# Target volume per atom of MgCu2SiS4 (I-42m): scan over biaxial strain in the (001) plane

Calculations with PET-OMat-S in UPET were run for MgCu2SiS4 (I-42m) to find the biaxial strain in the (001) plane giving a volume per atom of 18.931 Å³, within 0.010 Å³. Only the settings 0, +0.75, +1.5 and +2.25 % were accessible to the calculations.

The first run, at +0.75 %, gave 19.028 Å³.

The result was too high, and it is known that stretching a crystal usually gives it more volume. The search therefore moved to 0 %, which gave 18.929 Å³.

This was close enough to the target, and we stopped the search at that point.

Interpolation between the runs placed the exact value of 18.931 Å³ at about +0.015 %.